Which of the 10 crystals with the rock-salt structure has a band gap of 2.887 eV? A result within 0.100 eV is accepted, and the band gap is obtained for each candidate separately from HSE03 calculations in VASP. All structures used here had been relaxed beforehand, with PBEsol. The mean atomic mass of each candidate is already known and is listed below.

```
candidate,mean atomic mass (u)
KCl,37
MgSe,52
MnSe,67
SrSe,83
SrS,60
SrTe,108
AgBr,94
InSb,118
SrO,52
BaS,85
```

Among crystals with the rock-salt structure, a higher mean atomic mass has mostly been found to go with a smaller band gap. The choice of candidates is guided accordingly. InSb is calculated first. The result is 0.000 eV. This is too low, so a crystal with a lower mean atomic mass is taken next: SrSe, whose mean atomic mass is 83 u. It gives 2.833 eV. The crystal sought has thus been found, after two runs.